To find the pressure at which the density of BiAs (zinc blende) comes to 7.59 g/cm³ (within 0.08 g/cm³), I did a series of r2SCAN calculations with the unnamed code. Only -2, -1, 0, 0.3, 0.7, 1.5, 3, 5, 7.5 and 10 GPa are available as settings for these runs.

The first run, at 7.5 GPa, gave 7.33 g/cm³.

With the current value too low, and given that pressure raises the density, the sensible next step was 10 GPa. It produced 7.58 g/cm³.

This lands close enough to the target of 7.59 g/cm³, and the search ended after two runs.